# A target surface energy among films that contain calcium

The task is to identify which of 16 films that contain calcium reaches a surface energy of 0.918 J/m² within 0.020 J/m². Calculations with MACE-MPA-0 in MACE treat one candidate at a time. The following table reports the mean nearest-neighbour distance of each candidate from earlier calculations.

```
candidate         crystal structure    film  mean nearest-neighbour distance (Å)
CaBe2Ge2(100)                P4/nmm   4.0 Å                                2.412
CaZn2Sb2(11-20)               P-3m1   9.0 Å                                2.798
SrCaSb(100)                  I4/mmm  12.1 Å                                3.311
SrCaTe2(110)                 P4/mmm   9.7 Å                                3.222
CaEu(11-20)                 WC type   7.8 Å                                3.904
SrCaTi2O6(100)                I-42m   8.1 Å                                2.006
CaMg(100)                      Cmmm   3.9 Å                                3.307
CaAlCuSb2(11-20)               P3m1   8.8 Å                                2.720
CaGeBP(100)                  P4/nmm   8.0 Å                                2.188
CaZrCo4Si4(010)                C2/m   5.7 Å                                2.358
CaCu2S2(11-20)                P-3m1  11.5 Å                                2.424
CaNi2As2(100)                I4/mmm   4.1 Å                                2.407
Ca4P2O(100)                  I4/mmm   4.5 Å                                2.545
CaMnO3(100)                    Pnma  10.7 Å                                1.982
CaBi2(001)                     Cmcm   4.5 Å                                3.089
CaAlSi(11-20)                 P-6m2   8.4 Å                                2.681
```

Within films that contain calcium, earlier results link a larger mean nearest-neighbour distance to a smaller value of surface energy in most cases. The candidates are chosen accordingly.

For CaZn2Sb2(11-20), the first candidate, the calculation gives 0.476 J/m².

This result is too low, so the next candidate has a smaller mean nearest-neighbour distance: CaGeBP(100), with 2.188 Å. It gives 0.581 J/m².

To raise the value, the next candidate is CaMnO3(100), with a smaller mean nearest-neighbour distance of 1.982 Å. Its result is 0.930 J/m².

With this result the search for a crystal matching 0.918 J/m² is complete.